Calculations with BLYP in SIESTA 5.4.2, one candidate at a time, are to find which of 8 crystals that contain palladium has a formation energy of 0.1449 eV/atom within 0.0300 eV/atom. Earlier calculations give the volume per atom of each candidate, as listed in the table below.

\begin{tabular}{lrr}
\hline
candidate & structure & volume per atom (Å³) \\
\hline
ScTaPd2Sn2 & R3m & 21.968 \\
ScTaPd2Pb2 & R3m & 23.169 \\
ScTaPd2Ge2 & R3m & 19.589 \\
PdCu3N & Pm-3m & 12.358 \\
La2ZnPd & P4/mmm & 27.145 \\
ScTaPd2Si2 & R3m & 18.854 \\
Cu6PdRhN2 & P4/mmm & 12.234 \\
Co3Pd & C2/m & 12.807 \\
\hline
\end{tabular}

In crystals that contain palladium, as earlier results show, the formation energy mostly falls as the volume per atom rises, being lower where the volume per atom is larger, and the choice follows this.

The search starts with ScTaPd2Sn2, which gives −0.4822 eV/atom. The result is too low, which points to a smaller volume per atom. The next candidate is therefore Cu6PdRhN2, with a volume per atom of 12.234 Å³, and it gives 0.1487 eV/atom. With this value inside the tolerance, the search is complete after two runs.